At what biaxial strain in the (110) plane does LaPd3Se4 (Pm-3n) reach a density of 7.26 g/cm³, within 0.01 g/cm³? I addressed this with a series of PET-MAD-S 1.6 calculations in UPET 0.3.1. Calculations can be carried out only at the following settings: -1.5, -0.75, 0, +0.75 and +1.5 %.

I started the search at 0 %, which gave 7.30 g/cm³. It is known that stretching a crystal usually lowers its density. As my value so far was too high, I moved to +1.5 %, where the calculation gave 7.22 g/cm³.

The last two runs, joined by a straight line, point to about +0.75 %. At +0.75 %, the closest available setting, I obtained 7.26 g/cm³. With this value inside the tolerance, I stopped the search after three runs in total.